This section searches for the biaxial strain in the (0001) plane at which Ti3Nb3Al2C4 (P-3m1) has a volume per atom of 12.96 Å³, within 0.02 Å³. The runs use PBEsol in VASP. The data set covers 0, +1, +2 and +3 % and no intermediate settings.

First, at 0 %: 12.80 Å³. So far the result is too low, and stretching a crystal usually gives it more volume. This points to +2 % as the next setting. It gives 13.11 Å³. By a linear estimate from the last two runs, the target lies at about +1.0 %. Running at +1 %, the nearest available setting, gives 12.95 Å³. With the target of 12.96 Å³ met within the tolerance, the search ends.